# Adjusting biaxial strain in the (001) plane to set the in-plane stress of Mg2ScTa (Pmm2)

This search determines the biaxial strain in the (001) plane that brings the in-plane stress of Mg2ScTa (Pmm2) to 2.186 GPa, within 0.200 GPa. Calculations use MACE-MPA-0 and are performed in MACE 0.3.16. Runs are available only at the following settings: -2, -1, +1 and +2 %.

The first run is made at -2 % and gives -2.320 GPa. The current result is too low. It is known that more stretching needs more tensile stress. Accordingly, +1 % is chosen next. Result: 1.072 GPa. From a linear estimate the target lies at about +2.0 %. At +2 %, the nearest available setting, the value is 2.091 GPa. This value lies within the tolerance around the target of 2.186 GPa, so the search stops here.